From a set of 14 crystals that contain aluminium, a crystal with a minimum optical phonon frequency of 171.6 cm⁻¹, within 6.0 cm⁻¹, is to be found by successive PBEsol calculations with VASP. For each candidate, the bulk modulus obtained in earlier calculations is summarised in the table below.

```
candidate  structure  bulk modulus (GPa)
AlNiAg          I4mm                 142
Al2GaP2N        P3m1                 103
AlCdPS           R3m                  74
Hf2Al3Rh        R-3m                 152
Al5SbAs3P         Cm                  70
Al2Ni           Cmcm                 131
AlCuTe2       Pmn2_1                  55
LiAlTe2        I-42d                  30
AlIn5As6          Cm                  57
AlCuSe2         R-3m                  65
Al3Ni2Rh       P-3m1                 184
GaAl3N4        I-42m                 198
Ti2AlW        P4/mmm                 154
Al2InSbP2       Imm2                  68
```

For crystals that contain aluminium, it is known from earlier results that the minimum optical phonon frequency is mostly higher where the bulk modulus is higher. This relation is applied when candidates are chosen.

The search begins with Al2GaP2N, for which a minimum optical phonon frequency of 79.8 cm⁻¹ is calculated.

As the result is too low, Al3Ni2Rh is calculated next, its bulk modulus of 184 GPa being higher. It yields 141.1 cm⁻¹.

The value falls short of the target, so a candidate with a higher bulk modulus is chosen. For GaAl3N4 (198 GPa), 256.4 cm⁻¹ is obtained.

The wanted crystal could not be located among the candidates examined. It is inferred from the results and the governing rule that its bulk modulus lies between 184 GPa and 198 GPa, a range in which no untried candidate is found. Across the three runs performed, the closest value, 141.1 cm⁻¹, was computed for Al3Ni2Rh.